### Which of the crystals that contain sodium reaches the wanted Debye temperature

The aim is to find, among 12 crystals that contain sodium, a crystal whose Debye temperature is 380 K to within 10 K. The Debye temperature was computed with PBE in the unnamed code, one candidate at a time. The following table lists the volume per atom of each candidate, taken from earlier calculations.

```
candidate     structure  volume per atom (Å³)
K4Na2Al2As3P         Cm                 27.43
Na7LiSe4          P-43m                 25.75
Na2Li4MnCl8      I4/mmm                 20.73
NaMnO2             C2/m                 11.36
K2NaAlAs2          Ibam                 27.95
NaLaZr2O6        P4/mmm                 14.14
Ba2NaCu2AgO4        P-1                 18.90
NaLiNb2O6            R3                 12.38
Na2LiBi3S6         C2/m                 23.61
NaLi5MnCl8         Immm                 19.56
NaSbO3              R-3                 13.64
BaNaTiBiO6        F-43m                 13.67
```

For crystals that contain sodium, earlier results indicate that the Debye temperature is mostly lower where the volume per atom is larger. The choice of candidates follows this trend.

The search begins with Na2LiBi3S6. Its Debye temperature is 245 K. The result falls short of the target, which points to a crystal with a smaller volume per atom. For Ba2NaCu2AgO4, with 18.90 Å³, the value is 210 K. The result for Ba2NaCu2AgO4 moved away from the target, against the rule of thumb, so the volume per atom is not all that matters here. The search continues nonetheless. Since the result is too low, we moved to a smaller volume per atom and calculated NaLiNb2O6 (12.38 Å³), obtaining 413 K. From the last two results, a straight line suggests a volume per atom of about 13.44 Å³. The nearest candidate still available is NaSbO3, with 13.64 Å³, and its result is 376 K. This crystal satisfies the target of 380 K, which ends the search.